Selection of a crystal with a chosen transverse speed of sound from crystals that contain mercury

Which of 12 crystals that contain mercury has a transverse speed of sound of 1.70 km/s, within 0.03 km/s? The transverse speed of sound is calculated with PBEsol in the unnamed plane-wave code, one candidate at a time.

Earlier calculations provide the following mean nearest-neighbour distance for the candidates.

| candidate | structure | mean nearest-neighbour distance (Å) |
|---|---|---|
| Zn3HgTe2Se2 | P3m1 | 2.5368 |
| Hg4SeS3 | Cm | 2.5549 |
| Zn3HgSe2S2 | P3m1 | 2.3828 |
| ZnHgSe2 | Pna2_1 | 2.4915 |
| Zn3HgSeS3 | R3m | 2.3718 |
| ZnHgTeSe | P3m1 | 2.5895 |
| Ga2HgSe2 | C2/m | 2.7004 |
| Hg4SeS3 | P3m1 | 2.5570 |
| BeCdHgSe3 | P3m1 | 2.4248 |
| ZnCd2HgSe4 | Cm | 2.5366 |
| Hg2GeSnAs4 | I-4 | 2.5231 |
| HgSn5Se6 | C2/m | 2.9431 |

Previous results for crystals that contain mercury relate the two properties. Those with a larger mean nearest-neighbour distance mostly have a lower transverse speed of sound, and this directs the choice.

The calculation for ZnCd2HgSe4, the first candidate, yields 1.64 km/s.

Since the value is too low, the search moves to a smaller mean nearest-neighbour distance. ZnHgSe2, with 2.4915 Å, gives 1.68 km/s.

ZnHgSe2 gives 1.68 km/s and satisfies the requirement. In total, two runs were made.